I searched for the biaxial strain in the (0001) plane at which the density of SrZn2Sb2 (P-3m1) is 5.539 g/cm³, give or take 0.020 g/cm³, using r2SCAN in the unnamed plane-wave code. For the setting itself, the options are limited to 0, +1.5, +3 and +4.5 %.

The first run, at 0 %, gave 5.635 g/cm³. With the current value too high, and given that stretching a crystal usually lowers its density, the sensible next step was +1.5 %. It produced 5.528 g/cm³. This lands close enough to the target of 5.539 g/cm³, and the search ended after two runs. Exactly 5.539 g/cm³ should lie at about +1.35 %, interpolating between the runs.